The question here is which share of Ga replaced by Al brings the density of GaInN2 (R3m) to 5.468 g/cm³ within 0.060 g/cm³, and we address it with PBEsol in the unnamed code. Because the runs could be performed only at 0, 33.3, 66.7 and 100 %, the search for the wanted value is restricted to these settings.

Starting at 66.7 %, the calculation returns 5.854 g/cm³. Since the value is too high and one point gives no direction, we try 100 % next, which yields 5.471 g/cm³. That is close enough to the target of 5.468 g/cm³, and the search is complete after two runs.